We need the pressure that brings the band gap of K2SeBr6 (Fm-3m) to 1.175 eV, within 0.010 eV. Runs are made with PBEsol in GPAW 26.7.0. All geometries come from a prior relaxation with r2SCAN. The calculations cover 0, 1, 2 and 3 GPa. No other settings are available.

Start at 0 GPa. Result: 1.436 eV. The first run used a setting at the end of the range. Its result was too high. Only settings on one side remain. The next run uses 2 GPa. It gives 1.242 eV.

The last two points, joined by a straight line, hit the target near 2.7 GPa. Next run: 3 GPa. Result: 1.177 eV. This falls within the tolerance, and the search is done.